## The strain along [110] under uniaxial stress at which LaAlO3 (cubic perovskite) reaches the uniaxial stress I was after

My question here is simple: what strain along [110] under uniaxial stress brings the uniaxial stress of LaAlO3 (cubic perovskite) to 4.3 GPa, give or take 1.0 GPa? To find out, I ran PBE calculations in VASP 6.6.1. The settings available to me were limited to -3, -1.5, +1.5 and +3 %.

At +3 %, the result is 9.1 GPa. So far the value was too high. It is well established that more stretching needs more tensile stress, so the next setting to try was -1.5 %, and it gave -5.1 GPa.

A straight line through the last two runs reaches the target at about +1.5 %. The nearest setting available is +1.5 %, and it gives 4.7 GPa. This is within the tolerance, so the search is over.